## Finding the strain along [100] under uniaxial stress that gives VWC (Pmn2_1) a chosen density

The target is a density of 11.68 g/cm³ for VWC (Pmn2_1), within 0.01 g/cm³. The setting to vary is the strain along [100] under uniaxial stress. Each run uses MACE-MPA-0 in MACE 0.3.16. We can run the calculation at -1.6, -0.8, 0, +0.8 and +1.6 %, and at no other setting.

First run: at −0.8 %, the value is 11.65 g/cm³. The value so far is too low. We know that stretching a crystal usually lowers its density. The next setting is therefore −1.6 %. It gives 11.68 g/cm³. That lies within the tolerance. The search took two runs.